### Which of the crystals that contain caesium has the band gap we want

We look for a crystal with a band gap of 5.3 eV, within 0.2 eV, among 10 crystals that contain caesium, calculating one candidate after another with PBE+D3(BJ) in GPAW. The structures used here come from an earlier relaxation with PBE, a different method from the one used for the values. For every candidate, the mean atomic mass is known in advance:

```
candidate	mean atomic mass (u)
CsClO4 (F-43m)	38.73
Cs2PbCl6 (Fm-3m)	76.19
CsRb3ICl3 (Pm-3m)	77.82
Cs2SnPbBr6 (P4/mmm)	107.12
Cs2InBiBr4Cl2 (I4/mmm)	98.01
Cs2InBiCl6 (Fm-3m)	80.23
Cs2InBiBr6 (Fm-3m)	106.90
Cs2InBiBr5Cl (I4mm)	102.46
CsRbCl2O6 (R3m)	38.53
CsPbI3 (P4/mbm)	144.16
```

Looking at earlier results for crystals that contain caesium, a higher mean atomic mass generally comes with a smaller band gap. This trend, limited to crystals that contain caesium, shapes the search.

1. We start with Cs2InBiBr4Cl2, which gives 0.9 eV.
2. Too low, so we turn to a lower mean atomic mass, choosing CsRbCl2O6 (38.53 u), which gives 5.5 eV.

This crystal is the one the search set out to find.